### Finding among crystals that contain indium a crystal with a given elastic constant C11

Which of 13 crystals that contain indium has an elastic constant C11 of 50.6 GPa, within 8.0 GPa? The elastic constant C11 is calculated for one candidate at a time with MACE-MPA-0 in MACE. The table below lists the formation energy of each candidate, taken from earlier calculations.

\begin{tabular}{lr}
\hline
candidate & formation energy (eV/atom) \\
\hline
In2CdGeP4 (I-42m) & -0.16 \\
Zr6InCoSb (P-62m) & -0.43 \\
Y4InN5 (R-3m) & -1.34 \\
AlGaIn2Sb4 (P-4m2) & -0.13 \\
La2GaInO6 (R-3) & -2.73 \\
LuGaIn2O6 (P-6m2) & -2.25 \\
BaInAuAs2 (P3m1) & -0.59 \\
Ga2InAsP2 (P3m1) & -0.32 \\
In3Te4 (Fd-3m) & -0.30 \\
In2AuSb3 (P-3m1) & -0.03 \\
LuIn2BiO6 (P-3m1) & -2.13 \\
AlInS3 (R-3c) & -0.67 \\
Sc2Al3InN6 (P3m1) & -1.20 \\
\hline
\end{tabular}

The choice of candidates is guided by earlier results for crystals that contain indium: there, a higher formation energy mostly comes with a lower elastic constant C11.

Starting with AlGaIn2Sb4, the calculated elastic constant C11 is 79.0 GPa. The result is above the target. The search therefore moves to a crystal with a higher formation energy, In2AuSb3 (-0.03 eV/atom), which gives 55.9 GPa. This crystal is the one that was looked for, so the search ends here.